### A crystal with the wanted density among crystals that contain tellurium

Goal: find which of 15 crystals that contain tellurium has a density of 7.58 g/cm³, within 0.20 g/cm³. We calculate the density one candidate at a time with PBEsol in Quantum ESPRESSO.

We already have the mean atomic mass of each candidate, listed here:

| candidate | mean atomic mass (u) |
|---|---|
| YTe (rock salt) | 108.3 |
| Mg3TeSe2 (P3m1) | 59.7 |
| K3NaTe2O8 (P-3m1) | 37.4 |
| TlSbTe2 (R-3m) | 145.3 |
| MgZnTe2 (P3m1) | 86.2 |
| Mg2PbTe2Se (Cm) | 98.3 |
| Zn4CdTe5 (R3m) | 101.2 |
| Cd3Te2Se (P-6m2) | 111.9 |
| Mg2Cd4Te3Se3 (P3m1) | 93.2 |
| Cd3SnTe4 (P4/mmm) | 120.8 |
| KTe (P-62m) | 83.3 |
| PtPbTeSe (R3m) | 152.2 |
| ZnPb3Te4 (R-3m) | 149.7 |
| Na5Li3Te4 (P-43m) | 53.8 |
| VCu3Te4 (P-43m) | 94.0 |

Within crystals that contain tellurium, earlier results show that a higher mean atomic mass mostly means a higher density. The search relies on this rule for these crystals only.

Cd3Te2Se goes first, with a density of 7.19 g/cm³. We need a higher value and turn to TlSbTe2, with a higher mean atomic mass of 145.3 u. It returns 7.46 g/cm³. That matches 7.58 g/cm³, and the search ends with this crystal after two runs.